Solution: choosing among films with (010) faces by minimum direct gap

Problem: which of 8 films with (010) faces has a minimum direct gap of 1.060 eV, to within 0.100 eV? We calculate the minimum direct gap with PBEsol in VASP, one candidate at a time.

Before starting, it helps to collect what earlier calculations tell us about the mean nearest-neighbour distance of each candidate:

| candidate | crystal structure | film | mean nearest-neighbour distance (Å) |
|---|---|---|---|
| ZrHfO4(010) | P2_1/m | 6.9 Å | 1.975 |
| Ca2ZrSnS6(010) | P2_1/c | 3.5 Å | 2.471 |
| CsPbBr3(010) | Pnma | 4.5 Å | 2.918 |
| Li4SiGeO6(010) | Cm | 14.2 Å | 1.749 |
| Al2GaIn2As5(010) | Cm | 6.2 Å | 2.486 |
| LaLuY2O6(010) | Cm | 5.5 Å | 2.153 |
| Cd2Pb3Se5(010) | C2/m | 9.0 Å | 2.813 |
| Mg2ZnHgSe4(010) | Cm | 6.3 Å | 2.482 |

What we know from films with (010) faces is that a larger mean nearest-neighbour distance tends to come with a smaller minimum direct gap. The choice of candidates follows from this.

The first candidate is ZrHfO4(010), and its minimum direct gap comes out as 4.292 eV.

The value exceeds the target. Next is Cd2Pb3Se5(010), with a larger mean nearest-neighbour distance, namely 2.813 Å. The calculation gives 1.083 eV.

That makes it the crystal we set out to find.